Using PBEsol in GPAW 26.7.0, candidates from 15 films that contain indium are calculated one after another until one has a surface energy of 1.1 J/m², within 0.1 J/m². The table lists the mean nearest-neighbour distance of every candidate, taken from earlier calculations.

```json
[
  {"candidate": "Li3GaIn(11-20)", "crystal structure": "R3m", "film": "4.5 Å", "mean nearest-neighbour distance (Å)": 2.713},
  {"candidate": "ScAlIn2As4(11-20)", "crystal structure": "P3m1", "film": "6.3 Å", "mean nearest-neighbour distance (Å)": 2.541},
  {"candidate": "AlGaInAs3(010)", "crystal structure": "Imm2", "film": "6.2 Å", "mean nearest-neighbour distance (Å)": 2.498},
  {"candidate": "InAs(10-10)", "crystal structure": "wurtzite", "film": "11.2 Å", "mean nearest-neighbour distance (Å)": 2.603},
  {"candidate": "InP(110)", "crystal structure": "zinc blende", "film": "16.7 Å", "mean nearest-neighbour distance (Å)": 2.528},
  {"candidate": "In3Ni2(10-10)", "crystal structure": "P-3m1", "film": "7.5 Å", "mean nearest-neighbour distance (Å)": 2.531},
  {"candidate": "Li2InAg(110)", "crystal structure": "F-43m", "film": "11.5 Å", "mean nearest-neighbour distance (Å)": 2.738},
  {"candidate": "AlInCO(11-20)", "crystal structure": "P3m1", "film": "3.4 Å", "mean nearest-neighbour distance (Å)": 1.878},
  {"candidate": "GaIn2BiSb2(010)", "crystal structure": "Imm2", "film": "4.6 Å", "mean nearest-neighbour distance (Å)": 2.737},
  {"candidate": "NaInPtPb(110)", "crystal structure": "F-43m", "film": "4.9 Å", "mean nearest-neighbour distance (Å)": 2.819},
  {"candidate": "InI(010)", "crystal structure": "Cmcm", "film": "18.7 Å", "mean nearest-neighbour distance (Å)": 3.195},
  {"candidate": "GaIn4Te5(100)", "crystal structure": "C2/m", "film": "18.6 Å", "mean nearest-neighbour distance (Å)": 2.954},
  {"candidate": "AlInS3(11-20)", "crystal structure": "R3c", "film": "9.4 Å", "mean nearest-neighbour distance (Å)": 2.344},
  {"candidate": "AgInTe2(11-20)", "crystal structure": "R-3m", "film": "6.3 Å", "mean nearest-neighbour distance (Å)": 2.853},
  {"candidate": "InMo3Te3(0001)", "crystal structure": "P6_3/m", "film": "9.1 Å", "mean nearest-neighbour distance (Å)": 2.744}
]
```

Earlier results for films that contain indium show that those with a larger mean nearest-neighbour distance mostly have a lower surface energy. This guides the choice here. Li2InAg(110) is run first and yields 0.9 J/m². Too low, so next is ScAlIn2As4(11-20), with its smaller mean nearest-neighbour distance (2.541 Å). It comes out at 0.6 J/m². This runs against the rule of thumb: ScAlIn2As4(11-20) lands further from the target. Mean nearest-neighbour distance is not the only factor. To bring the value up, AlInCO(11-20) follows, whose mean nearest-neighbour distance of 1.878 Å is smaller. Result: 1.1 J/m². This is the crystal that was sought, and the search ends.